Goal: a mean nearest-neighbour distance of 2.454 Å (tolerance 0.003 Å) among 9 crystals of space group P6/mmm that contain copper. Method: SevenNet-l3i5 in SevenNet 0.13.0, one candidate per run. I list the candidates with their mean atomic mass, which was available before the search.

\begin{tabular}{lr}
\hline
candidate & mean atomic mass (u) \\
\hline
LaCu5 & 76.11 \\
CaCu5 & 59.63 \\
MgCu2 & 50.47 \\
LaCu2 & 88.67 \\
GdCu5 & 79.16 \\
SrHfCu10 & 75.13 \\
LiCu2 & 44.68 \\
NaCu2 & 50.03 \\
Ni3CuSn2 & 79.51 \\
\hline
\end{tabular}

Among crystals of space group P6/mmm that contain copper, earlier results indicate that a higher mean atomic mass usually comes with a larger mean nearest-neighbour distance. This tells me which candidate to try.

Starting candidate: NaCu2, result 2.627 Å. To bring the value down, I picked LiCu2, with a lower mean atomic mass (44.68 u), and got 2.454 Å. This crystal is the one I was looking for.